**Ti2Mo5 (Fmmm): solving for the share of Mo replaced by Ta at a given lattice parameter c**

The task is to find the share of Mo replaced by Ta that puts the lattice parameter c of Ti2Mo5 (Fmmm) at 30.904 Å, with a tolerance of 0.020 Å. We calculate with MACE-MPA-0, using MACE. The available settings are 0, 5, 10 and 20 %. There are no runs at any other setting.

At 20 %, the result is 31.074 Å.

Too high at an extreme setting means the search can only move one way. The next run uses 5 % and returns 30.900 Å.

This lies within the tolerance of the target, and the search is done.